## Finding the thickness of a film with (11-20) faces that gives MgCdSeS (P3m1) a set band gap

The band gap of MgCdSeS (P3m1) depends on the thickness of a film with (11-20) faces. We look for the setting that gives 2.318 eV, within 0.020 eV. Each run uses PBEsol in VASP. The runs exist for 6.2, 8.3, 10.4 and 12.5 Å, and for no other settings.

The search starts at 10.4 Å, with a result of 1.985 eV. The value is too low. One run does not show which way to go, so we try 8.3 Å. It gives 2.179 eV.

One step more in the same direction: 6.2 Å. The result is 2.316 eV. This is close enough. We end the search here.